MnAl2Te4 (I-42m): finding the shear strain between [001] and [100] that gives the wanted mean nearest-neighbour distance

Here we look for a shear strain between [001] and [100] that brings the mean nearest-neighbour distance of MnAl2Te4 (I-42m) to 2.6697 Å. The tolerance is 0.0006 Å. The runs use MACE-MPA-0 in MACE 0.3.16. Only a fixed set of settings can be run: 0, +1.8, +3.6 and +5.4 %.

First run: at 0 %, we get 2.6814 Å. The first run sat at one end of the settings, and the value was too high. There is nowhere to go but the other way. So the next run uses +1.8 %, which gives 2.6775 Å. Using a straight line through the last two runs, we expect the target near +5.4 %. The closest setting is +5.4 %, and it gives 2.6695 Å. That is within the tolerance, so the search stops here.